## Finding the pressure that gives MgZnSeS (P3m1) the wanted lattice parameter c

To find the pressure that brings the lattice parameter c of MgZnSeS (P3m1) to 13.031 Å, within a tolerance of 0.020 Å, a sequence of r2SCAN calculations was run with GPAW 26.7.0. Calculations are available only at 0, 1.5, 3 and 6 GPa, so the answer has to be drawn from these settings.

The search begins at 3 GPa, where the result is 12.949 Å. The result so far was too low, and since pressure usually shortens the lattice parameters, the next run used 0 GPa, which gave 13.127 Å. A linear estimate based on the two latest runs gives roughly 1.6 GPa, and the calculation at the closest available setting, 1.5 GPa, returns 13.033 Å. As this result falls within the tolerance around the target of 13.031 Å, the search stopped at this point.